At which biaxial strain in the (001) plane does the volume per atom of Si7Sn (Amm2) come to 22.740 Å³, within 0.040 Å³? Calculations with GFN1-xTB in tblite 0.8.0 answer this. The data set covers -2, -1, 0, +1 and +2 % and no intermediate settings.

At 0 %, the starting run gives 22.971 Å³.

It is known that stretching a crystal usually gives it more volume. With the current value too high, the next setting is −2 %, and it gives 22.515 Å³.

The last two runs, joined by a straight line, point to about −1.0 %. The nearest setting available is −1 %, and it gives 22.744 Å³.

This is within the tolerance, so the search ends here.